The aim is to find the biaxial strain in the (100) plane at which the density of GeO2 (I-4m2) reaches 3.22 g/cm³, within 0.01 g/cm³. Calculations with PBE in GPAW are used to answer this. Runs can be performed at -1, 0, +1 and +2 %, and at no settings in between.

We start at 0 %, where the calculation yields 3.26 g/cm³. At this point the result is too high. It is known that stretching a crystal usually lowers its density. This points the search toward +2 %, where the value is 3.18 g/cm³. From the last two runs, a linear estimate puts the target at about +1.0 %. The closest setting available is +1 %, and there the result is 3.22 g/cm³. Since this falls within the tolerance, the search is finished.